Calculations with PET-OMat-S, performed in UPET, are used to determine the biaxial strain in the (0001) plane at which SiGe (wurtzite) attains a density of 3.92 g/cm³, within 0.01 g/cm³. The setting can take only the values -2.4, -1.6, -0.8 and 0 %, and no others are available for calculation.

Starting at 0 %, the calculation gives 3.81 g/cm³.

At this stage the result was too low. It is known that stretching a crystal usually lowers its density. Accordingly, the search moved to -0.8 %, where the calculated value was 3.86 g/cm³.

A linear estimate from the last two runs places the target near -1.76 %. The closest available setting is -1.6 %, which gives 3.91 g/cm³.

As this is within the tolerance of the target value, no further runs were made. The search required three runs.